Determination of the share of Cd replaced by Mg at which CdTe (zinc blende) attains a target density

It was to be determined at which share of Cd replaced by Mg the density of CdTe (zinc blende) comes to 4.3 g/cm³ within 0.1 g/cm³. Calculations were performed with UPET at the PET-OMAD-S level. Only the settings 0, 25, 50, 75 and 100 % can be used for the runs.

The first run, at 50 %, gave 4.8 g/cm³. The first value lies above the target. To establish which way to proceed, a second run was carried out at 25 %. The result was 5.3 g/cm³. Drawing a straight line through the last two points yields about 75 % for the target. The next run was therefore performed at 75 %, giving 4.3 g/cm³. This lies within the tolerance, and the search is ended.

The runs are summarized below in chronological order.

```
share replaced (%)  density (g/cm³)
50                              4.8
25                              5.3
75                              4.3
```